We look for a formation energy of −2.44 eV/atom, to within 0.10 eV/atom, among 11 crystals that contain terbium, calculating the candidates one by one with PBE+U in VASP. The following table summarises what earlier calculations tell us about the volume per atom of each candidate.

| candidate | structure | volume per atom (Å³) |
|---|---|---|
| GdTbOs2Sn4 | Immm | 23.68 |
| CaTb2FeO5 | I4/mcm | 13.35 |
| Ca3TbMn4O12 | Pm | 11.04 |
| TbVSeO6 | P-31c | 12.44 |
| BaTb2Co2O7 | C2/m | 12.44 |
| Gd4Tb8Co5Bi | Immm | 25.22 |
| Eu2TbCo3Pb | Cmcm | 23.24 |
| SrTbMn4O7 | Cc | 14.35 |
| Eu2Tb3In3 | P6_3/mcm | 31.15 |
| Tb2VMnO6 | P2_1/c | 12.02 |
| Gd3Tb5Ni2Ag2 | F-43m | 25.34 |

For crystals that contain terbium, earlier results suggest that the formation energy is mostly higher where the volume per atom is larger. We let this guide the search.

We start with Gd3Tb5Ni2Ag2, which gives −0.26 eV/atom.

To bring the result down, we choose CaTb2FeO5, whose volume per atom is smaller at 13.35 Å³. The calculation gives −3.09 eV/atom.

Drawing a straight line through the last two points, we expect the target at a volume per atom of roughly 16.10 Å³. SrTbMn4O7, with 14.35 Å³, is nearest among those left. Its result is −2.50 eV/atom.

The value agrees with the target within the tolerance, and the search is complete after three runs.